### Search for the biaxial strain in the (11-20) plane that gives SiO2 (P3_121) the wanted density

Here the question is at what biaxial strain in the (11-20) plane the density of SiO2 (P3_121) comes to 2.399 g/cm³ within 0.007 g/cm³, and it is answered by PBE calculations run in Quantum ESPRESSO. Only the settings 0, +1, +2 and +3 % were accessible in the calculations.

Starting at 0 %, the calculation yields 2.493 g/cm³. Because stretching a crystal usually lowers its density, a result that is too high points to +2 % as the next setting. That run gives 2.397 g/cm³.

The result meets the target of 2.399 g/cm³ within the tolerance, which ends the search. To obtain 2.399 g/cm³ exactly, interpolation between the runs suggests a setting of about +1.96 %.